Among 13 crystals that contain magnesium, a crystal with a volume per atom of 11.39 Å³, within 0.60 Å³, is sought. Candidates are calculated one after the other with PBE in GPAW 26.7.0. The following table gives the mean atomic mass, already known, for each candidate.

| candidate | mean atomic mass (u) |
|---|---|
| Mg6Te2SeS3 (P31m) | 48.0 |
| MgZnIn4O8 (F-43m) | 48.4 |
| MgZr2ZnO6 (R3) | 36.8 |
| MgCo6Si3Ge3 (P-6m2) | 52.3 |
| MgSiN2 (R3m) | 20.1 |
| MgCu2S2 (P-4m2) | 43.1 |
| MgZnCdSe3 (P3m1) | 73.2 |
| CaMgS2 (R-3m) | 32.1 |
| MgTiO3 (R3m) | 24.0 |
| Mg2HgSe3 (P-3m1) | 81.0 |
| NaMgSb (P4/nmm) | 56.4 |
| Mg2SeS (P4/mmm) | 39.9 |
| Mg2Sc2GaInC4 (I-42m) | 37.1 |

For crystals that contain magnesium, it is known from earlier results that a higher mean atomic mass mostly goes with a larger volume per atom. Candidates are chosen with this in mind.

A first calculation was made for Mg6Te2SeS3, giving 27.08 Å³. Since the result was too high, MgSiN2 was chosen next for its lower mean atomic mass of 20.1 u. A value of 11.12 Å³ was obtained. This is the crystal that was looked for, and no further candidates are examined. In total, two runs were required.